Search over biaxial strain in the (100) plane for the mean nearest-neighbour distance of Co3NiSi4 (P2_1)

Target: mean nearest-neighbour distance of 2.3065 Å for Co3NiSi4 (P2_1), within 0.0010 Å. Setting to vary: biaxial strain in the (100) plane. Calculations with PBE in GPAW 26.7.0. The available settings are 0, +1.5, +3 and +4.5 %. Nothing in between can be run.

Started at 0 %. Result: 2.3329 Å. The value from the first run was too high. That run was already at an end of the available settings. So the search moves to the one side left. Next is +1.5 %, with 2.3306 Å. Step helped, but too small. Continued to +4.5 %. Value: 2.3069 Å. This is within the tolerance of the target. The search ends.